Out of 8 crystals of space group P6mm, which one has a bulk modulus of 101.77 GPa, within 3.00 GPa? We calculate bulk modulus one candidate at a time with PET-OMat-S in UPET 0.3.1.

From earlier calculations we already know the formation energy for every candidate. The table lists them.

```
candidate    formation energy (eV/atom)
ZrCo6SiGe5                       -0.361
YV3Mn3Ge6                        -0.396
VCo6Si3Ge3                       -0.323
ZrCo6Si5Ge                       -0.563
Sr2Zn5Ag5                        -0.224
HfCo6SiGe5                       -0.334
YTa3Mn3Ge6                       -0.282
TiCo6Si3Ge3                      -0.410
```

Here's a helpful pattern: among crystals of space group P6mm, the formation energy and the bulk modulus tend to move in opposite directions. A higher formation energy mostly means a lower bulk modulus. We start with YV3Mn3Ge6, and its bulk modulus comes out at 135.79 GPa. Too high. Next is YTa3Mn3Ge6, whose formation energy is higher at -0.282 eV/atom, and it gives 125.08 GPa. Since the result is above the target, we pick Sr2Zn5Ag5 with its higher formation energy of -0.224 eV/atom. That gives 58.23 GPa. So here's where we ended up after three runs. Going by the results and the rule we searched with, the crystal we want should have a formation energy between -0.282 eV/atom and -0.224 eV/atom. None of the candidates we haven't tried falls in that window, though. The closest we got was YTa3Mn3Ge6, at 125.08 GPa.